So here's the problem: for CaCO3 (Pnma), what biaxial strain in the (001) plane gives a minimum direct gap of 7.086 eV, to within 0.007 eV? We'll work it out with HSE06@PBE calculations in GPAW. Before these calculations, the crystal structures had already been relaxed with r2SCAN. The set of possible runs is limited to -1.6, -0.8, 0, +0.8 and +1.6 %.

Starting at 0 %, the result is 7.025 eV. That's too low, but one run doesn't tell us which way to go, so we try -1.6 % next. It gives 6.946 eV. Using a straight line through the two latest runs, we'd expect the target at about +1.24 %. We run the nearest setting, +1.6 %, and get 7.083 eV. Since this is within the tolerance of the target value, there is no need for another run.